This section searches 11 crystals that contain tellurium for one with a minimum direct gap of 1.138 eV. A deviation of 0.050 eV is allowed. Each candidate is calculated separately with WC in GPAW. A relaxation with PBEsol was done first. The calculations here use the resulting structures.

Each candidate has a known mean atomic mass. These values are given below.

| candidate | mean atomic mass (u) |
|---|---|
| Ge2Bi2Te5 (Cm) | 133 |
| Mg2ZnHg2Te5 (Cm) | 115 |
| Zn3HgTe2Se2 (Pmm2) | 101 |
| RuTe2 (Pnnm) | 119 |
| NaIn3P2Te2 (P-4m2) | 86 |
| MgZn2Te3 (P3m1) | 90 |
| ZnBe2Cd3Te6 (P1) | 99 |
| Zn5CdTe5Se (P3m1) | 96 |
| Zn6TeS5 (P31m) | 57 |
| GeTeO4 (Cmmm) | 44 |
| Ge2Sn2Te3Se (Cm) | 106 |

The choice of candidate follows earlier results. For crystals that contain tellurium, the minimum direct gap mostly falls as the mean atomic mass rises.

First, Zn5CdTe5Se is calculated. The result is 0.389 eV. This is too low. The next choice is Zn6TeS5, which has a lower mean atomic mass of 57 u. Its result is 1.678 eV. Since the value is too high, the search moves to a higher mean atomic mass. The next candidate is NaIn3P2Te2, with 86 u. It gives 0.402 eV. After three runs, no matching crystal was found. The search rule and the earlier results set the expected mean atomic mass between 57 u and 86 u. However, no untried candidate has a mean atomic mass in this interval. The nearest result belongs to Zn6TeS5, with a value of 1.678 eV.